**How the biaxial strain in the (001) plane can bring Sr2MoO4 (I4/mmm) to a wanted mean nearest-neighbour distance**

Using UPET with PET-OMAD-S, runs at several settings were made to find the biaxial strain in the (001) plane at which the mean nearest-neighbour distance of Sr2MoO4 (I4/mmm) is 2.116 Å, within 0.001 Å. Only the settings -3, -1.5, 0, +1.5 and +3 % were available for the runs.

At 0 %, the first calculation gives 2.113 Å. Physics gives a clear hint here: stretching a crystal usually moves its atoms apart. With the value too low, the next setting to try was +3 %, and it produced 2.120 Å. A linear estimate from the last two runs puts the target near +1.3 %, so I chose the nearest available setting, +1.5 %, where the result is 2.116 Å. This meets the target of 2.116 Å within the tolerance, which brought the search to an end.